For 12 crystals that contain cadmium, the task is to find one whose band gap equals 1.70 eV within 0.10 eV, by calculating the band gap of single candidates in VASP 6.6.1 with PBE0. Prior to these calculations, the structures had been relaxed using PBEsol.

For guidance, the mean atomic mass of every candidate, known in advance, is tabulated below.

```
candidate          mean atomic mass (u)
CdTe (P6_3mc)                    120.00
CdS (NiAs type)                   72.23
BeCdTeSe (P3m1)                   82.00
MgZnCd2Se4 (P3m1)                 78.80
ZnCdAs4 (F222)                    79.58
HfCdO3 (Pnma)                     67.78
BeCdSeS (P3m1)                    58.11
Cd2TeSe (R3m)                    107.85
ZnCdW2O8 (P2)                     56.12
In2CdSe4 (I-4)                    93.99
CdS (wurtzite)                    72.23
Cd4TeSeS2 (P3m1)                  90.04
```

Among crystals that contain cadmium, a higher mean atomic mass has mostly been found together with a smaller band gap in earlier results, and the search is guided accordingly.

1. Starting with CdS (wurtzite), a value of 2.93 eV was obtained.
2. Since the value was above the target, In2CdSe4 was tried next, with a higher mean atomic mass of 93.99 u. The result was 2.47 eV.
3. As the last result is too high, Cd2TeSe, with a higher mean atomic mass (107.85 u), was calculated next and gave 1.73 eV.

This crystal reproduces 1.70 eV within the tolerance and is therefore the one that was looked for.